Among 8 crystals that contain arsenic, I look for a volume per atom of 23.739 Å³ within 0.200 Å³. Each candidate is calculated in turn with PBE+SOC in the unnamed plane-wave code. Below, the candidates are listed with their mean atomic mass, which is already known.

```
candidate    structure  mean atomic mass (u)
GaAs       zinc blende                  72.3
InAs       zinc blende                  94.9
NbAs         rock salt                  83.9
GaAs              Pmm2                  72.3
GaAs           WC type                  72.3
GaAs              Imm2                  72.3
InAs         rock salt                  94.9
BAs        zinc blende                  42.9
```

Among crystals that contain arsenic, a higher mean atomic mass has mostly gone with a larger volume per atom in earlier results, and I rely on this to choose among the candidates.

I start with InAs (zinc blende), whose volume per atom comes out as 29.594 Å³.

The result exceeds the target. I therefore choose GaAs (zinc blende), whose mean atomic mass is lower at 72.3 u, and obtain 23.684 Å³.

I therefore take this crystal as the one I was looking for, since its result meets the target within the tolerance. In total I made two runs.